## Which value of the biaxial strain in the (001) plane gives In2CdSe4 (I-42m) the required strain normal to the plane

In this exercise we ask at which biaxial strain in the (001) plane the strain normal to the plane of In2CdSe4 (I-42m) reaches -2.03 %, within 0.30 %. We answer it with PBEsol calculations in CP2K 2026.2. Only the settings -2.4, -1.2, +1.2 and +2.4 % are open to us, so we work with these.

We start at -1.2 %. The result is 1.36 %.

So far the result is too high. Here it helps that a crystal that is stretched in a plane usually gets thinner across it. Following that, we move to +2.4 %, which gives -2.75 %.

The target lies between the results at -1.2 % and +2.4 %, so we try +1.2 %, which lies between them. It gives -1.37 %.

Here the search runs out of settings. Between the neighbours +1.2 % and +2.4 % the result passes through -2.03 %, but neither lands within the tolerance. We report +1.2 % as the closest, with -1.37 %, and note that a straight line between the two results meets the target at about +1.8 %.